# Adjusting the elastic constant C11 of ZnS (wurtzite) by pressure

We want to find the pressure at which the elastic constant C11 of ZnS (wurtzite) comes to 136.5 GPa, to within 1.0 GPa, and use PBEsol calculations in VASP 6.6.1 for this purpose. It is worth keeping in mind that the runs are limited to a fixed set of settings, namely 0, 2.5, 5 and 7.5 GPa.

A first calculation at 5 GPa yields 145.3 GPa. We are above the target, and with only one run the way forward is not clear. At 2.5 GPa the value is 136.8 GPa. With this value inside the tolerance, the search is complete after two runs.